The strain normal to the plane of Cu2Ir2W3Mo (Pm) as a function of biaxial strain in the (010) plane

For Cu2Ir2W3Mo (Pm), the task is to locate the biaxial strain in the (010) plane that gives a strain normal to the plane of 2.1 %, with a tolerance of 0.2 %. The runs are done with PBEsol in VASP 6.6.1. We cannot choose the setting freely, because runs are possible only at -3, -1.5, +1.5 and +3 %.

A first calculation at +1.5 % yields −1.0 %. Our current result is too low. We know from physics that a crystal that is stretched in a plane usually gets thinner across it. This points to −1.5 % as the next setting, and the calculation gives 1.0 %. Drawing a straight line through the last two results, we expect the target near −3.2 %. We run the closest available setting, −3 %, and obtain 2.0 %. This is within the tolerance of the target, so the search ends here.

The runs described above are listed in the next table in the order in which they were made.

| strain (%) | normal strain (%) |
|---|---|
| 1.5 | −1.0 |
| −1.5 | 1.0 |
| −3 | 2.0 |